The task is to find the strain along [100] under uniaxial stress at which Al2Ga2BiAs3 (Pm) has a uniaxial stress of 0.46 GPa. A result within 0.08 GPa counts. We use RPBE in SIESTA 5.4.2. Our choice is limited to -1, -0.5, +0.5 and +1 %. Any other setting is outside what we can compute.

We begin with a run at −1 %. It returns −0.84 GPa.

Physics tells us that more stretching needs more tensile stress. The value is too low, so we step to +0.5 %. The result is 0.41 GPa. That meets the tolerance. No further runs are needed.